Goal: find the biaxial strain in the (0001) plane at which the minimum optical phonon frequency of VB2 (P6/mmm) equals 487.73 cm⁻¹ to within 1.00 cm⁻¹. Method: r2SCAN calculations in VASP. The available settings are -3, -2, -1 and 0 %. Values between them cannot be run.

Run 1 is at 0 % and gives 480.31 cm⁻¹. The result of the first run, made at the edge of the range of settings, was below the target. This leaves settings on one side only. Of these, −1 % is run next, with the result 488.22 cm⁻¹. This lies within the tolerance around the target, and the search is complete after two runs.